## A target density among crystals of space group P-3m1 that contain oxygen

PBEsol+D3 calculations in SIESTA are run on 8 crystals of space group P-3m1 that contain oxygen, one at a time, until one shows a density of 2.8 g/cm³ within 0.1 g/cm³.

The following table gives the mean atomic mass, already known, for each candidate.

| candidate | mean atomic mass (u) |
|---|---|
| MgZnO2 | 30.42 |
| ZnCd5O6 | 60.29 |
| AlGaCu2O4 | 35.97 |
| AlGaAg2O4 | 47.06 |
| NaAg3C2O6 | 38.88 |
| La2O3 | 65.16 |
| Mg3H4O5 | 13.08 |
| La2SO2 | 68.38 |

The choice follows a trend from earlier results for crystals of space group P-3m1 that contain oxygen: where the mean atomic mass is higher, the density is mostly higher as well.

The search starts with AlGaAg2O4, which yields 6.9 g/cm³. The last result is above the target, so Mg3H4O5 follows, whose mean atomic mass of 13.08 u is lower. It yields 2.7 g/cm³. This is the crystal the search was looking for. It took two runs.